The biaxial strain in the (001) plane is sought at which the in-plane stress of BaTiO3 (Amm2) comes to -9.81 GPa (tolerance 0.80 GPa). Method: PBEsol in VASP. The calculations can be run at -2.4, -1.2, +1.2 and +2.4 % and at no other setting.

At +2.4 %: 7.40 GPa. Value too high. Since more stretching needs more tensile stress, next: +1.2 %, giving 3.94 GPa.

A straight line through the last two runs reaches the target near -3.6 %. The nearest available setting, -2.4 %, gives -9.37 GPa. This is within the tolerance of the target, so the search ends.

Here are the runs in the order they were carried out.

| strain (%) | in-plane stress (GPa) |
|---|---|
| 2.4 | 7.40 |
| 1.2 | 3.94 |
| -2.4 | -9.37 |